Which biaxial strain in the (001) plane gives Al5GaAs6 (Pmm2) a density of 3.911 g/cm³, within 0.007 g/cm³? We answer this with PET-OMAD-S calculations in UPET. Here the calculation accepts only a few settings, namely -1.2, 0, +1.2 and +2.4 %.

We start with −1.2 % and obtain 4.005 g/cm³. The value so far is too high. Since stretching a crystal usually lowers its density, we move to 0 %, which gives 3.957 g/cm³.

If we draw a straight line through the last two results, it hits the target near +1.1 %. At +1.2 %, the nearest setting, we obtain 3.912 g/cm³. This result meets the target within the tolerance, and the search ends.